Which of 10 crystals that contain platinum has a density of 18.433 g/cm³, within 0.400 g/cm³? Candidates are calculated one by one with SCAN in VASP 6.6.1. Mean atomic mass is already known for all candidates:

```
candidate         structure  mean atomic mass (u)
Ti2Pt          antifluorite                 96.94
ZrPtGe         half-Heusler                119.64
NiPt                 P4/mmm                126.89
TiAlPt2              P4/mmm                116.25
Rb2PtF6               P-3m1                 53.33
PtSe               P4_2/mmc                137.03
PtIr                   R-3m                193.65
PtSn2              fluorite                144.17
CdPt3            Cu3Au type                174.41
Co2NiPtSi2Ge2          Pmm2                 71.63
```

The choice follows a trend seen before in crystals that contain platinum. A higher mean atomic mass there mostly means a higher density.

Starting with PtSe, the density comes out as 10.824 g/cm³. This lies below the target. A crystal with a higher mean atomic mass is tried next: PtIr, at 193.65 u. The result is 22.678 g/cm³. A straight line through the last two results puts the target at a mean atomic mass of about 173.37 u. Closest remaining: CdPt3 (174.41 u), giving 18.535 g/cm³. Match found after three runs: this is the crystal that was sought.